## Selecting one of the crystals that contain tin by its formation energy

The target is a formation energy of -1.6279 eV/atom with a tolerance of 0.1000 eV/atom, among 12 crystals that contain tin. Calculations use MACE-MPA-0 in MACE, one candidate at a time. The table lists the volume per atom of each candidate, taken from earlier calculations.

```
candidate        structure  volume per atom (Å³)
SnPb7                 Pmm2                41.670
BaSrSnPbO6           F-43m                15.188
MgSnBi2O6           P4/mmm                12.940
HfZn4SnO8            F-43m                12.035
BaSr2Sn3O9           P-3m1                14.139
HfTiSn2Pb4O12         I4mm                13.982
Ca3ZrSn2O9            Cmmm                13.831
Ba4TiNbSn2O12       I4/mmm                14.300
GeSnPb2              P-4m2                35.546
CdCu2SnO4             P4mm                15.419
SnC            zinc blende                16.069
LaSn2Pb             P4/mmm                28.692
```

Earlier results for crystals that contain tin show that those with a larger volume per atom mostly have a higher formation energy. This guides the choice.

We begin with GeSnPb2. Its formation energy comes out as 0.2312 eV/atom. The result lies above the target. A crystal with a smaller volume per atom comes next, SnC (16.069 Å³), and gives 0.7330 eV/atom. The rule of thumb fails for SnC, whose result is further from the target. Since the volume per atom does not tell the whole story, the search continues. Since the value exceeds the target, we pick HfZn4SnO8, with a smaller volume per atom of 12.035 Å³. Its result is -1.9276 eV/atom. A straight line through the two latest results reaches the target at a volume per atom near 12.489 Å³. MgSnBi2O6 has the closest volume per atom of the remaining crystals, 12.940 Å³, and yields -1.5605 eV/atom. This crystal is the one that was looked for, so the search ends after four runs.